**Search among crystals that contain selenium for a crystal with a specified volume per atom**

We searched 8 crystals that contain selenium for a crystal whose volume per atom equals 22.751 Å³ to within 0.300 Å³, calculating one candidate at a time with MACE-MPA-0+D3(BJ) in MACE. The mean atomic mass was already known for every candidate and is listed below.

```
candidate   structure  mean atomic mass (u)
Bi2TeSe          P3m1                   156
CaY2Se4        spinel                    76
MgZn3CdSe5        R3m                    73
InAgSe2         P-4m2                    95
Cd3TeSe2         P3m1                   104
Zn6Te2SeS3       P3m1                    69
ZnBe3Se4          R3m                    51
Al2CuAgSe4        I-4                    68
```

Earlier results for crystals that contain selenium had shown a tendency for those with a higher mean atomic mass to have a larger volume per atom as well, and the search made use of this.

The first candidate was Bi2TeSe, for which the volume per atom came out as 31.670 Å³. Since the value exceeded the target, the next candidate had a lower mean atomic mass. This was InAgSe2 (95 u), which gave 27.826 Å³. As the last result was too high, the search moved to a lower mean atomic mass and took Al2CuAgSe4 (68 u), giving 22.832 Å³. This matched the target of 22.751 Å³ within the tolerance, so this crystal was the one being looked for.